We want a crystal with a band gap of 0.76 eV, give or take 0.06 eV, from a set of 11 crystals that contain selenium. Each candidate gets its own r2SCAN+rVV10 calculation in VASP 6.6.1. Before the calculations, each structure was relaxed with r2SCAN+D3(BJ). For guidance, here is the known mean atomic mass of each candidate.

```
candidate,structure,mean atomic mass (u)
Sn2SeS3,Cm,69
ScSbTe2Se,R3m,100
Al8Te4Se3S,P3m1,62
TaWSe4,P-3m1,113
Ga4SeS3,Cm,57
Nb2W2TeSe4S3,Cm,91
W3MoTe2Se6,Pmm2,115
PtMoTe2Se2,P3m1,117
InSe,P-6m2,97
Hf2PtTe2Se4,P3m1,125
TaW2MoSe8,Pmm2,106
```

Earlier results for crystals that contain selenium show that those with a higher mean atomic mass mostly have a smaller band gap. We use this to choose the next candidate. The search opens with Ga4SeS3, whose band gap is 1.81 eV. That is above the target. A crystal with a higher mean atomic mass should help, so InSe (97 u) is next, giving 0.79 eV. This crystal meets the target, and we stop.